**A target change in volume per atom among point defects in crystals that contain nitrogen**

Calculations with r2SCAN in GPAW 26.7.0 are run on 9 point defects in crystals that contain nitrogen in turn. The aim is a change in volume per atom of 1.53 %. The tolerance is 0.20 %. Earlier calculations provide the starting data. The table lists the distance to the site's neighbours for each candidate.

| candidate | crystal structure | defect | mean distance to neighbours (Å) |
|---|---|---|---|
| HfMoN2 | P-6m2 | 25% V | 2.1654 |
| Ti6C5N | P-3m1 | 16.7% Hf | 2.2633 |
| HfTi3N4 | Cmmm | 16.7% Zr, +1% biaxial strain in the (001) plane | 2.1920 |
| InAlN2 | Pna2_1 | 12.5% O | 1.8617 |
| ZrHfN2 | Pmma | 25% Pb | 2.5080 |
| Ti3Mo5N8 | Pmm2 | 12.5% H | 2.2047 |
| ZrTi3Nb2N6 | P4/mmm | 16.7% C | 2.1595 |
| LuYN2 | P-3m1 | 16.7% S | 2.7462 |
| Nb2CN | Imm2 | 25% B | 2.2712 |

For point defects in crystals that contain nitrogen, earlier results show a trend. Where the distance to the site's neighbours is larger, the change in volume per atom is mostly larger. The choice of candidates follows this trend.

The search starts with LuYN2 with 16.7% S. The result is 6.72 %. The value is too high. Nb2CN with 25% B is calculated next, because its distance to the site's neighbours of 2.2712 Å is smaller. The result is 1.42 %. This crystal meets the tolerance. The search among candidates is complete.